Determination of the share of Ge replaced by Si that sets the transverse speed of sound of ZrFe6Ge6 (P6/mmm)

Question: at which share of Ge replaced by Si does the transverse speed of sound of ZrFe6Ge6 (P6/mmm) reach 3.56 km/s, within 0.03 km/s? Calculations with MACE-MPA-0 in MACE are used to answer it. Runs are possible only at the following settings: 16.7, 50, 83.3 and 100 %.

Starting point: 83.3 %, with a result of 3.95 km/s.

Above target. To find the direction, the next run is made at 50 %, which gives 3.58 km/s.

The result matches 3.56 km/s within the tolerance. The search ends here.